For CdTe (zinc blende), the pressure is to be found at which the longitudinal speed of sound comes to 3.417 km/s, with a tolerance of 0.010 km/s. The runs are done with PBEsol in VASP 6.6.1. Runs can be performed at the following settings only: 0, 1.5, 3 and 4.5 GPa.

First, 0 GPa is tried. This gives 3.215 km/s.

Too low a value was returned by the first run, made at an extreme setting. This left settings on a single side, of which 3 GPa was taken next. It gave 3.416 km/s. This result is accepted, as it falls within the tolerance of the target. The search required two runs.